# A survey of crystals that contain iron for a chosen density of states near the Fermi level

Which of 13 crystals that contain iron has a density of states near the Fermi level of 0.51 states/eV per atom, within 0.02 states/eV per atom? The density of states near the Fermi level is determined for one candidate at a time with VASP using PBE+rVV10L. The crystal structures used here had previously been relaxed with PBEsol. For all candidates the mean atomic mass is available in advance, as the following table shows.

```
candidate,mean atomic mass (u)
TaFeGe (P-62m),103.14
Mn3Zn4Fe (P4/mmm),60.27
Zn3FeNi3Ge (P4mm),62.59
FeNiTe2 (P-3m1),92.43
FeCo (Cmmm),57.39
Fe3Ge (Cu3Au type),60.04
FeTe (NiAs type),91.72
CrFeGe (P-62m),60.16
YScFe4 (F-43m),59.54
FeCo3Ni3Ge (P4mm),60.17
LaFeO3 (cubic perovskite),48.55
FeCu2GeS4 (I-42m),47.98
FeNi3Ir3Ge (P4mm),110.15
```

Since earlier results for crystals that contain iron show that those with a higher mean atomic mass mostly have a higher density of states near the Fermi level, the mean atomic mass of each candidate offered a guide to where its density of states near the Fermi level would lie.

The first calculation, for Zn3FeNi3Ge, returns 0.68 states/eV per atom. Too high a result leads next to FeCu2GeS4, whose mean atomic mass of 47.98 u is lower, and the calculation gives 0.28 states/eV per atom. Drawing a straight line through the two most recent results places the target at a mean atomic mass of roughly 56.38 u, which leads to FeCo (57.39 u) and a result of 0.86 states/eV per atom. Joining the last two results by a straight line suggests a mean atomic mass near 51.71 u. The nearest remaining candidate is LaFeO3, with 48.55 u, for which the result is 0.50 states/eV per atom. As this result meets the target within the tolerance, this crystal is the one being looked for, and the search was complete after four runs.